Question: at which biaxial strain in the (0001) plane does the density of Zr3Si3N8 (R3) reach 4.96 g/cm³, within 0.02 g/cm³? We answer it with calculations using PBEsol in Quantum ESPRESSO. The available settings are -2.4, -1.2, 0, +1.2 and +2.4 %. There are no runs at any other setting.

First run, at 0 %: 4.79 g/cm³. We know that stretching a crystal usually lowers its density. With the current value too low, that points to -2.4 %, and the run there gives 4.96 g/cm³. That is close enough to 4.96 g/cm³, within the tolerance, so the search ends after two runs.